A target shear modulus among crystals of space group P3m1 that contain phosphorus

Among 13 crystals of space group P3m1 that contain phosphorus, we look for a shear modulus of 42.8 GPa with a tolerance of 4.0 GPa. The shear modulus of each candidate is calculated with PET-OMat-S in UPET 0.3.1, one at a time. Each candidate's formation energy is known from earlier calculations. The values are:

| candidate | formation energy (eV/atom) |
|---|---|
| Ga3P2N | −0.242 |
| AlGa2In3P6 | −0.325 |
| Al4PN3 | −1.027 |
| In3P2N | −0.002 |
| Ga5InP6 | −0.371 |
| AlIn7Sb5P3 | −0.112 |
| TaNbMoP3 | −0.845 |
| B3P2N | −0.274 |
| HgSiPN | 0.128 |
| Al3P2N | −0.607 |
| GaIn2SbP2 | −0.142 |
| Al3BiSbP | −0.129 |
| CrWP2 | −0.439 |

Among crystals of space group P3m1 that contain phosphorus, a higher formation energy mostly goes with a lower shear modulus, as earlier results show. We use this to choose among the candidates. Starting with In3P2N, we obtain 31.9 GPa. The value is short of the target, so a crystal with a lower formation energy comes next. For AlIn7Sb5P3, with −0.112 eV/atom, the result is 19.3 GPa. The result for AlIn7Sb5P3 moved away from the target, against the rule of thumb. So the formation energy does not decide everything. The search continues. To raise the result, we choose a lower formation energy. The candidate AlGa2In3P6 (−0.325 eV/atom) gives 37.4 GPa. Linear estimate: a formation energy of about −0.389 eV/atom. Nearest candidate left: Ga5InP6, with −0.371 eV/atom. Result: 44.4 GPa. This result is within the tolerance, so this is the crystal being sought.